### Target formation energy within a group of crystals of space group Cm

Target: a formation energy of -0.31 eV/atom, within 0.02 eV/atom. Candidates: 14 crystals of space group Cm. Each is calculated in turn with PBE+D3(BJ) in VASP 6.6.1.

The table below gives the volume per atom of every candidate. These values come from earlier calculations.

| candidate | volume per atom (Å³) |
|---|---|
| W2MoSeS5 | 17.7 |
| WSnS4 | 20.1 |
| TaNbV2Se10 | 27.3 |
| Bi3SbTe3Se2S | 30.1 |
| GaIn2Se2S | 26.6 |
| BiSbTe2S | 29.6 |
| TiSnSe2S2 | 22.3 |
| VInP2Cl2 | 23.6 |
| Sb4Te5Se | 30.2 |
| Al2BAsN4 | 9.4 |
| NbSbS4 | 21.0 |
| Sn3Se4S2 | 24.6 |
| BiSb3Te2Se2S2 | 28.1 |
| InBi2SbTe4Se2 | 30.6 |

Trend for crystals of space group Cm: larger volume per atom, mostly higher formation energy. Used to guide the search. First candidate: NbSbS4, with -0.59 eV/atom. Below the target. A larger volume per atom is needed, so BiSb3Te2Se2S2 comes next, with 28.1 Å³. Its result is -0.24 eV/atom. A linear estimate from the last two results gives a volume per atom of about 26.7 Å³. The nearest candidate left is GaIn2Se2S (26.6 Å³). Result: -0.52 eV/atom. A straight line through the last two results puts the target at a volume per atom of about 27.7 Å³. Of the candidates left, TaNbV2Se10 comes nearest, with 27.3 Å³. It gives -0.32 eV/atom. This is the crystal searched for. The search ends.